The question is simple: for which strain along [100] under uniaxial stress does the band gap of Li4BrCl3 (Cmmm) come to 5.407 eV, within a margin of 0.009 eV? Calculations with vdW-DF2 in SIESTA 5.4.2 supply the answer. Only certain settings are open to the calculations here, namely -3, -2, -1 and 0 %.

Starting at 0 %, we obtain 5.348 eV. The search began at an extreme setting, and the result came out too low. That leaves settings on one side only. Trying -1 % next gives 5.402 eV. This falls within the tolerance of the target, and the search ends after two runs.